I want the density of Pd8Mo (I4/mmm) to come to 12.07 g/cm³, within 0.01 g/cm³, and I search for the biaxial strain in the (001) plane that achieves this with PBEsol calculations in the unnamed plane-wave code. Runs are available at -1.5, -0.75, 0, +0.75 and +1.5 % and at no other setting.

I begin with +0.75 %, which yields 11.97 g/cm³.

The current result is too low. I use the fact that stretching a crystal usually lowers its density to choose the side, and run 0 %. The result is 12.03 g/cm³.

The linear estimate from the last two runs is about −0.50 %. I use −0.75 %, the nearest available setting, which gives 12.09 g/cm³.

Neither −0.75 % nor 0 % gives a result within the tolerance, although they are neighbours and 12.07 g/cm³ lies between their results. There is no setting in between to try. The closest is −0.75 %, at 12.09 g/cm³, and a straight line between the two results suggests about −0.50 %.